**Finding the biaxial strain in its plane at which TiSeS (single layer) reached a chosen film height**

This search looked for the biaxial strain in its plane that gave TiSeS (single layer) a film height of 2.931 Å, within 0.006 Å. The film height was calculated with PBEsol, using VASP. We were able to run the calculations at 0, +1, +2 and +3 % and at no other settings.

A first run was made at 0 %. It gave 2.975 Å.

Since the first run had been at the end of the available settings and its value was too high, the remaining candidates all lay on one side. Running +1 % next gave 2.942 Å.

The direction was right but the step was too small. A run further on, at +3 %, gave 2.883 Å.

Since the target fell between the values at +1 % and +3 %, I chose +2 %, which lies between them. This gave 2.912 Å.

No setting met the tolerance. Neighbouring settings +1 % and +2 % gave results on either side of 2.931 Å, yet both were too far from it. Of the two, +1 % came closest with 2.942 Å. Interpolating linearly between them gave an estimate of about +1.4 %.